**Electron affinity of RbReO4 (I4_1/a) versus thickness of a film with (001) faces: search for a target value**

Target: an electron affinity of 2.71 eV for RbReO4 (I4_1/a), within 0.01 eV. The thickness of a film with (001) faces is varied, and each run is calculated with HSE06 in the unnamed code. Runs can be made at 6.5, 9.7, 13 and 16.2 Å and at no other settings.

We start at 16.2 Å and obtain 2.74 eV.
With the value of the first run too high at the extreme setting, the search can proceed in one direction only. It continues with 13 Å, giving 2.72 eV.
The result meets the target of 2.71 eV within tolerance, so the search stops here, after two runs.